At which share of Si replaced by Sn does the lattice parameter b of Si3Ge3N8 (C2) come to 7.252 Å, within 0.030 Å? This question is addressed by PBEsol calculations performed with CP2K 2026.2. The settings considered here are limited to 0, 33.3, 66.7 and 100 %.

The search begins at 33.3 %, where the value is 6.933 Å. The value is too low. Since one run alone does not show which way to proceed, a further run is made at 66.7 %, which yields 6.966 Å. Although the last step approached the target, it fell short, so a run further on, at 100 %, is made. This yields 7.258 Å. The target is reproduced within the tolerance, and the search terminates at this point. Interpolating between the calculated points, the target of 7.252 Å itself would be attained at about 99.3 %.